At which share of La replaced by Sc does LaLuS3 (Pnma) have a density of 5.307 g/cm³, within 0.030 g/cm³? We answer this question with PBEsol calculations in GPAW. For this question, the available settings are 0, 25, 50, 75 and 100 %, and we cannot compute any values in between.

The search starts at 100 %, where the result is 5.108 g/cm³. I start at one end of the range, and the result falls short. This leaves settings on one side only. With 50 %, the value becomes 5.470 g/cm³.

From a linear estimate based on the last two runs, we expect the target near 73 %. We run at 75 %, the closest available setting, and obtain 5.301 g/cm³. Since the value is within the tolerance, the search ends.